This search aimed to find, among 10 crystals of space group R3m, one whose effective hole mass came within 0.020 mₑ of 0.365 mₑ. Each candidate was calculated in turn with AK13 using VASP. Prior to these calculations, r2SCAN had been used to relax the crystal structures.

The band gap of each candidate was already known from earlier calculations and is listed below.

<table>
<tr><th>candidate</th><th>band gap (eV)</th></tr>
<tr><td>AlGa3InP5</td><td>2.043</td></tr>
<tr><td>AlGa3InN5</td><td>1.468</td></tr>
<tr><td>AlGa3InSb5</td><td>0.377</td></tr>
<tr><td>Ga3B2P5</td><td>1.163</td></tr>
<tr><td>ZnAlSbTe</td><td>2.139</td></tr>
<tr><td>SiC</td><td>2.773</td></tr>
<tr><td>B7Sb2As2P3</td><td>0.861</td></tr>
<tr><td>AlGa3InAs5</td><td>0.958</td></tr>
<tr><td>AlGaIn2Sb4</td><td>0.348</td></tr>
<tr><td>Al7Sb2As2P3</td><td>1.434</td></tr>
</table>

In selecting candidates, I relied on the trend found earlier for crystals of space group R3m: those with a larger band gap mostly showed a larger effective hole mass. First, SiC was calculated, with a result of 0.652 mₑ. To bring the value down, the search moved to a smaller band gap: AlGa3InN5, with 1.468 eV, gave 0.686 mₑ. Against the rule of thumb, the result for AlGa3InN5 lay further from the target than before. The band gap therefore did not account for everything, and the search proceeded. Since the result was too high, the next candidate was chosen with a smaller band gap. This was AlGaIn2Sb4 (0.348 eV), which gave 0.095 mₑ. A straight line through the last two results placed the target at a band gap of about 0.860 eV. Of the remaining candidates, B7Sb2As2P3 came nearest, with 0.861 eV, and gave 0.370 mₑ. This was the crystal that had been sought, and the search ended there.